## The transverse speed of sound of Cr (bcc) as a function of share of Cr replaced by W: locating the target

This part of the work searches over share of Cr replaced by W for Cr (bcc) until its transverse speed of sound matches 2.927 km/s to within 0.050 km/s, using PET-OMAD-S calculations in UPET 0.3.1. We can carry out the calculations at 0, 25, 50, 75 and 100 %, and at no other settings.

At 75 %, the starting point, the result is 2.494 km/s. Since the value is too low and one run can't show the direction, we checked 25 % as well, which gives 2.939 km/s.

With that inside the tolerance, we can stop. The search used two runs altogether. If we interpolate between the runs, a value of exactly 2.927 km/s corresponds to about 26.3 %.